Runs with PET-OMAD-S in UPET 0.3.1 are used to find the biaxial strain in the (0001) plane at which SiGe5 (P-3m1) reaches a density of 4.95 g/cm³. A deviation of up to 0.01 g/cm³ is accepted. Calculations can be done for -3, -2, -1 and 0 % and for no other setting.

At −2 %, the first run yields 5.03 g/cm³.
The value so far is too high. We know that stretching a crystal usually lowers its density. This points to −1 % as the next setting. It gives 4.95 g/cm³.
The tolerance is met, so the search ends. It took two runs in total.